### Which of the crystals that contain selenium reaches the wanted effective electron mass

Which of 11 crystals that contain selenium has an effective electron mass of 0.22 mₑ, within 0.01 mₑ? The candidates were calculated one at a time with r2SCAN in VASP 6.6.1 to answer this. Earlier calculations give the band gap of every candidate, and these values are collected in the following table.

| candidate | structure | band gap (eV) |
|---|---|---|
| CsPt2Se3 | R-3m | 1.24 |
| Cd3SeS2 | Cm | 1.34 |
| Zn5HgSe2S4 | P3m1 | 1.24 |
| Mg5SeS4 | Cm | 3.66 |
| Pb4TeSeS2 | Fmm2 | 0.80 |
| AlHgAsSe | R3m | 0.67 |
| NaSbTeSe | P2/m | 0.75 |
| Zn3PbTe2Se2 | Pm | 0.86 |
| Cs2CdSeSO6 | R3m | 3.82 |
| Mg2HgSe2S | Cmc2_1 | 2.04 |
| Ag2HgSiSe3O | Cm | 0.41 |

Since earlier results for crystals that contain selenium mostly pair a larger band gap with a larger effective electron mass, candidates were chosen with this in mind.

For Zn5HgSe2S4, the first candidate, the calculated effective electron mass is 0.16 mₑ.

Since the result lies below the target, the next candidate has a larger band gap. It is Cd3SeS2, at 1.34 eV, and it gives 0.13 mₑ.

The result for Cd3SeS2 moved away from the target, against the rule of thumb, so the band gap is evidently not all that counts. The search goes on. Being too low, the result leads to Mg2HgSe2S, a candidate with a larger band gap of 2.04 eV. Its calculation gives 0.22 mₑ.

That matches 0.22 mₑ within the tolerance, so this crystal is the one being looked for.